We looked for a crystal with a longitudinal speed of sound of 14.660 km/s, within 0.100 km/s, among 13 elemental crystals. Each candidate was calculated in turn with SevenNet-0 in SevenNet. The volume per atom of each candidate was known from earlier calculations and is listed in the following table.

| candidate | structure | volume per atom (Å³) |
|---|---|---|
| Fe | bcc | 11.5 |
| Te | Pm-3m | 32.7 |
| Al | fcc | 16.5 |
| Mn | fcc | 10.8 |
| Mo | bcc | 15.9 |
| Co | fcc | 10.9 |
| Sb | Pm-3m | 30.0 |
| K | bcc | 75.7 |
| Ag | fcc | 18.1 |
| Ru | fcc | 13.9 |
| C | diamond | 5.7 |
| Ni | hcp | 10.8 |
| Ni | fcc | 10.8 |

In choosing among the candidates, use was made of earlier results for elemental crystals: those with a larger volume per atom had mostly shown a lower longitudinal speed of sound.

For Fe, the first candidate, the longitudinal speed of sound was 4.593 km/s. As the value was below the target, C was calculated next, having a smaller volume per atom, 5.7 Å³. It gave 14.706 km/s. It was thus the crystal that had been looked for, with a result matching the target of 14.660 km/s.